To find which of 9 crystals of four elements has a bulk modulus of 57 GPa within 5 GPa, I calculated the candidates one by one using UPET 0.3.1 at the PET-OMat-S level.

The volume per atom of each candidate is known from earlier calculations and is listed in the following table.

```
candidate           volume per atom (Å³)
NaVSO2 (P4/mmm)                   13.723
Ti3Co2NiSi3 (Amm2)                13.044
Al3SbAsP (Imm2)                   24.636
MgMnZnN3 (Cc)                     11.758
La2ZnAg2Sn (Pc)                   25.400
Y6ScInN8 (P2/m)                   14.112
BiSbTe2Se (Cm)                    34.538
TiTa2Nb2N5 (R3m)                  10.686
GaAgHg2S4 (I-42m)                 24.488
```

Among crystals of four elements, a larger volume per atom has mostly gone with a lower bulk modulus in earlier results. This guided the choice of candidates.

I began with Ti3Co2NiSi3, which gave 174 GPa.

The value was too high. La2ZnAg2Sn has a larger volume per atom (25.400 Å³) and gave 54 GPa.

This crystal is the one that was sought, and the search ended after two runs.